### Formation energy across crystals of space group R3: finding a match to the target

The question is which of 14 crystals of space group R3 has a formation energy of −3.609 eV/atom, within 0.100 eV/atom. The formation energy is calculated for one candidate at a time with r2SCAN in VASP.

The candidates and their mean nearest-neighbour distances, as obtained in earlier calculations, are as follows:

| candidate | mean nearest-neighbour distance (Å) |
|---|---|
| LuYAl2O6 | 1.99 |
| InAu4Bi | 2.88 |
| Ga3SbN2 | 2.04 |
| MgZnSn2O6 | 2.02 |
| Pd4Sb4Te3Se | 2.70 |
| In7As6P | 2.62 |
| LaLuYAlO6 | 2.05 |
| Be4InAu3 | 2.43 |
| Co4Se5S3 | 2.33 |
| NaFeSb2O6 | 2.00 |
| MgCdWGeO6 | 1.95 |
| Al3Pd4Sn | 2.59 |
| La2LuAlO6 | 2.06 |
| Ru3MoGe4 | 2.45 |

Earlier results for crystals of space group R3 show that those with a larger mean nearest-neighbour distance mostly have a higher formation energy, which helps guide the choice of the next candidate.

The search begins with InAu4Bi, for which the formation energy is −0.039 eV/atom. That is too high, so the next candidate should have a mean nearest-neighbour distance that is smaller: La2LuAlO6, with 2.06 Å. It gives −3.538 eV/atom. That matches the target of −3.609 eV/atom, and the search ends after two runs.